**The lattice parameter c of Mg2Zn3O5 (R3m) as a function of pressure**

The search concerns Mg2Zn3O5 (R3m) and asks which pressure brings its lattice parameter c to 38.637 Å, within 0.020 Å. The answer is obtained from LDA calculations in SIESTA 5.4.2. Calculations are available only at 0, 1.5, 3 and 4.5 GPa.

The search begins at 0 GPa, where the result is 38.910 Å. The value obtained so far is too high. Since pressure usually shortens the lattice parameters, the next setting is 3 GPa, which gives 38.641 Å. The result meets the target of 38.637 Å within the tolerance, so the search stops after two runs.